## Searching among films that contain tin for a given surface energy

Here the search runs over 12 films that contain tin. The aim is a surface energy of 0.657 J/m², within 0.040 J/m², and each candidate is calculated separately with PBE in VASP.

Earlier calculations give the mean nearest-neighbour distance of every candidate. These values are collected in the following table.

```
candidate         crystal structure    film  mean nearest-neighbour distance (Å)
CoSn2(101)                   I4/mcm   4.2 Å                               2.6335
AuPdSn2(10-10)                P-3m1  14.7 Å                               2.7599
LaCu2Sn2(100)                P4/nmm   9.0 Å                               2.7314
ZrSnSe4(110)                   Imma   5.4 Å                               2.5606
CuAg2Sn(100)                   Pmmn   7.1 Å                               2.8620
SnSiO4(100)                      C2  10.0 Å                               1.7403
Si5SnC6(10-10)                 P31m   4.8 Å                               1.8291
K2Sn2SbAs(11-20)               P3m1   8.7 Å                               2.9594
PbSnS2(11-20)                  R-3m   4.2 Å                               2.6619
ZnSnO3(0001)                    R-3   4.8 Å                               1.9545
MnNi2Sn(110)                Heusler   8.6 Å                               2.5430
Cd2Ni3Sn2(110)                 C2/m  11.6 Å                               2.5716
```

Among films that contain tin, a larger mean nearest-neighbour distance has mostly gone together with a lower surface energy in earlier results, and the search makes use of this.

The first candidate is Cd2Ni3Sn2(110), whose surface energy comes out as 1.010 J/m². The result lies above the target. We therefore turn to a crystal with a larger mean nearest-neighbour distance, namely AuPdSn2(10-10) (2.7599 Å), and obtain 0.672 J/m². This crystal is therefore the one we were looking for.